The question is at which biaxial strain in the (0001) plane the volume per atom of CsCoCl3 (P6_3/mmc) reaches 28.18 Å³, within 0.05 Å³. Calculations with r2SCAN in VASP answer it. Each run must use one of the settings 0, +0.75, +1.5 and +2.25 %.

A first calculation at +0.75 % yields 27.56 Å³.
The result up to now is too low. The relevant fact is that stretching a crystal usually gives it more volume. This points toward +1.5 %. At +1.5 % the value is 27.93 Å³.
A linear estimate from the last two runs puts the target near +2.01 %. The run is made at +2.25 %, the closest setting. The result is 28.17 Å³.
This lies within the tolerance, and the search ends.